To find the strain along [010] under uniaxial stress that brings the transverse strain of Co5NiRu (Cm) to −0.7 % (within 0.1 %), a series of PBE calculations was run in the unnamed code. Only the following settings can be checked: -2.4, -1.2, +1.2 and +2.4 %.

A first calculation at −1.2 % returns 0.4 %. So far the value is too high, and a crystal that is stretched in one direction usually shrinks across it. On that basis +1.2 % is next. Outcome: −0.4 %. The next setting comes from a straight line through the last two runs, which hits the target at roughly +2.1 %. Nearest available is +2.4 %, with −0.7 %. The result meets the target (−0.7 %) within tolerance. Search complete.